The task is set for Al3InAs4 (P2/m). At which pressure does its volume per atom come to 18.9 Å³, within 0.1 Å³? Calculations with PBEsol in VASP 6.6.1 are used to answer this. Available settings: 0, 2.5, 5 and 7.5 GPa. No other settings can be run.

The starting point is 0 GPa. There, 19.4 Å³ is found. The present value is too high. The side to search is set by a known relation: pressure lowers the volume per atom. Accordingly 5 GPa is used. It yields 18.4 Å³. A straight line through the last two results points to about 2.5 GPa. The closest available setting, 2.5 GPa, gives 18.8 Å³. The run at 2.5 GPa gives 18.8 Å³. The target is met. The search took three runs.